Which of 16 crystals of four elements has an elastic constant C13 of 31 GPa, within 4 GPa? We calculate the elastic constant C13 for one candidate at a time with MACE-MPA-0+D3(BJ) in MACE 0.3.16.

Below is the formation energy for each candidate. These values come from earlier calculations.

```
candidate   structure  formation energy (eV/atom)
Zn2Al2CdO6        R3m                       -2.14
Mg2AlAgSe4      I-42m                       -0.92
CsPbBr2Cl      P4/mmm                       -1.61
NbAg3Te3Se        R3m                       -0.18
Mg2Zn4Se5S       P3m1                       -0.88
MgHf2ZnO6          R3                       -3.11
BaSrSeO        P4/mmm                       -2.21
HfCd2GeO6          R3                       -2.18
GaIn3As2P2      P-4m2                       -0.21
AgBiPI            R3m                       -0.12
SnPbBi2O6          R3                       -1.50
CsCdP3O6           R3                       -1.86
Lu2YGaO6        P-6m2                       -3.34
AlGaInSb3        P3m1                       -0.07
ScAlIn2O6       P-6m2                       -2.60
Cd2SiSnO6          R3                       -1.91
```

Earlier results for crystals of four elements show that those with a higher formation energy mostly have a lower elastic constant C13. This guides the choice.

We start with HfCd2GeO6. It gives 109 GPa.

Above the target, so we move to a higher formation energy. AlGaInSb3 has -0.07 eV/atom and gives 31 GPa.

This is the one that was looked for. The search stops after two runs.